**Locating a wanted ionisation energy among films with (11-20) faces**

One candidate at a time, PBE calculations in GPAW 26.7.0 give the ionisation energy of 13 films with (11-20) faces, with the aim of reaching 4.959 eV within 0.100 eV. Structural relaxation had been done earlier, with r2SCAN. Earlier calculations give the following band gap for each of the candidates.

```
candidate       crystal structure             film  band gap (eV)
SiGe(11-20)                 P-6m2  9.8 Å, H-capped           1.25
MgCdSeS(11-20)               P3m1            8.3 Å           2.35
Ba2PCl(11-20)                R-3m            9.2 Å           1.18
Cd2PI(11-20)                 P3m1            4.3 Å           2.29
Al3AsPN(11-20)               P3m1            5.5 Å           0.65
ZnCdSe2(11-20)               P3m1           12.4 Å           1.49
PbS(11-20)                 P6_3mc            4.1 Å           1.77
HgCdTe2(11-20)                R3m            7.0 Å           1.11
NaYS2(11-20)                 R-3m            7.9 Å           2.44
CdHgTeS(11-20)               P3m1            8.7 Å           1.18
CsCrS2(11-20)                R-3m            7.3 Å           0.19
NaCNO(11-20)                  R3m            3.5 Å           5.01
HfSiC2(11-20)                 R3m            9.8 Å           0.80
```

Since earlier results for films with (11-20) faces show a larger band gap mostly going with a higher ionisation energy, the band gap is used to guide the choice.

The first candidate is HfSiC2(11-20), and its ionisation energy comes out as 3.715 eV. This is too low, so a crystal with a larger band gap is next: MgCdSeS(11-20), whose band gap is 2.35 eV. It gives 6.313 eV. The last two results, joined by a straight line, point to a band gap of about 1.54 eV. Running ZnCdSe2(11-20) (1.49 eV), the nearest remaining, gives 5.684 eV. This is above the target, and HgCdTe2(11-20) is chosen next for its smaller band gap of 1.11 eV. It yields 5.009 eV. The search ends here, as this crystal is the one that was looked for.